Finding the strain along [010] under uniaxial stress that gives BaCSNCl (P2_1/m) a wanted minimum direct gap

The aim is to find the strain along [010] under uniaxial stress at which BaCSNCl (P2_1/m) has a minimum direct gap of 5.27 eV, to within 0.01 eV. Runs are made with mBJ in VASP 6.6.1. Structural relaxation was done first, with PBE, and the calculations here were run on the resulting structures. The calculations are limited to -1.5, 0, +1.5 and +3 %, and no other settings are possible.

Run 1 is at 0 %. It gives 5.24 eV.

That is lower than wanted, but from one run the direction is unclear. A run at +1.5 % gives 5.27 eV. With this, the target 5.27 eV is met within the tolerance. The search is complete.